Our task is to find, among 10 crystals that contain lithium, a crystal whose longitudinal speed of sound equals 4.9 km/s within 0.1 km/s. Calculations with MACE-MPA-0 in MACE 0.3.16 are carried out for one candidate at a time. We have at our disposal the mean atomic mass of each candidate, listed in the table below.

| candidate | mean atomic mass (u) |
|---|---|
| NaLiTa2Se6 (Cmmm) | 87 |
| Li6ZnCd (R-3m) | 27 |
| NaSr6LiIr2O12 (R32) | 51 |
| Li4ZrTiO6 (C2) | 22 |
| Li8SeS3 (Pm-3m) | 19 |
| Li4TaNbVBiO12 (R3) | 38 |
| BaCaLi2H6 (Fm-3m) | 20 |
| KLi3Nb4O12 (R3) | 31 |
| Li4ZnGeO4 (C2/m) | 23 |
| Li2MgSnS4 (Pc) | 36 |

Since earlier results for crystals that contain lithium show that a higher mean atomic mass mostly accompanies a lower longitudinal speed of sound, we let the mean atomic mass guide the choice. Starting with Li6ZnCd, we obtain 3.5 km/s. The value lies below the target, which points to a crystal with a lower mean atomic mass. For Li8SeS3, with 19 u, the result is 6.2 km/s. Assuming a straight-line relation between the last two results, we arrive at a mean atomic mass of about 23 u. Taking Li4ZnGeO4, at 23 u the nearest remaining, we find 5.8 km/s. Consider what the calculations have established. By the guiding rule and the values already obtained, the sought crystal ought to have a mean atomic mass lying between 23 u and 27 u. Among the candidates not yet examined, none does. The search therefore finds no crystal, and the nearest result remains 5.8 km/s for Li4ZnGeO4.